Among 12 crystals that contain tin, one with a band gap of 3.627 eV (tolerance 0.100 eV) is sought. Each candidate is calculated in turn with r2SCAN in VASP.

Earlier calculations give the mean nearest-neighbour distance of each candidate:

\begin{tabular}{lrr}
\hline
candidate & structure & mean nearest-neighbour distance (Å) \\
\hline
Sr2HfSnO6 & P4/mmm & 2.21 \\
CsSnBr3 & Pnma & 3.02 \\
Pd2GeSn & Pmn2\_1 & 2.58 \\
AlCu6Sn & P-6m2 & 2.58 \\
BaCaSn2O6 & Amm2 & 2.15 \\
In4Ag5Sn & Cm & 2.90 \\
ZrSnO4 & P2\_1/c & 2.07 \\
SnSe2O6 & Pa-3 & 1.75 \\
SrSnO3 & Imma & 2.15 \\
ZrHfSnPb3O9 & Pm & 2.10 \\
Mg2SnO4 & spinel & 2.00 \\
Zr2TiSnO8 & C222 & 2.01 \\
\hline
\end{tabular}

Guide: for crystals that contain tin, earlier results show a smaller band gap mostly where the mean nearest-neighbour distance is larger.

Start with SrSnO3: 2.502 eV. Too low. Next is SnSe2O6, whose mean nearest-neighbour distance is smaller (1.75 Å). Result: 3.671 eV. This matches 3.627 eV within the tolerance, so this crystal is the one looked for.